Here we look for a crystal among 10 crystals that contain platinum with a density of states near the Fermi level of 0.339 states/eV per atom, within 0.030 states/eV per atom, calculating the density of states near the Fermi level with r2SCAN in the unnamed code candidate by candidate.

For every candidate, the mean atomic mass is known in advance. Here it is:

| candidate | mean atomic mass (u) |
|---|---|
| Cu2Pt (Cmcm) | 107 |
| PdPtSi2 (P2_1/m) | 89 |
| PtPb2 (fluorite) | 203 |
| SrGa3Pt (I4mm) | 98 |
| Fe2PtSn (F-43m) | 106 |
| Co2NiPtSi4 (Pm) | 60 |
| Co2Pt2SiGe (P-6m2) | 101 |
| TiPtMo2 (P4_2/mmc) | 109 |
| CuPt (I4_1/amd) | 129 |
| VPt3 (Cu3Au type) | 159 |

Among crystals that contain platinum, a higher mean atomic mass has mostly gone with a higher density of states near the Fermi level in earlier results. That is a useful guide for picking the next candidate. The first crystal calculated is PdPtSi2. Its density of states near the Fermi level is 0.228 states/eV per atom. Too low. Moving to a higher mean atomic mass, the next choice is Co2Pt2SiGe (101 u), which yields 0.342 states/eV per atom. That is close enough to 0.339 states/eV per atom, which makes this the crystal the search was after.